One at a time, 9 crystals of the Cu3Au type are calculated with vdW-DF-cx in SIESTA until one has a lattice parameter a of 4.0945 Å, within 0.0300 Å.

The mean atomic mass of each candidate is already known and is listed below.

| candidate | mean atomic mass (u) |
|---|---|
| Cu3Pt | 96.4 |
| LaIn3 | 120.8 |
| MgIn3 | 92.2 |
| ScAl3 | 31.5 |
| ScIn3 | 97.4 |
| NaPb3 | 161.1 |
| YIn3 | 108.3 |
| ScGa3 | 63.5 |
| NbRh3 | 100.4 |

For crystals of the Cu3Au type, earlier results link a higher mean atomic mass with a larger lattice parameter a in most cases. That trend steers the choice of candidate.

The first candidate is LaIn3, with a lattice parameter a of 4.7326 Å. Above the target, so the search moves to a lower mean atomic mass. ScGa3, with 63.5 u, gives 4.0857 Å. This crystal is the one sought. The search is complete after two runs.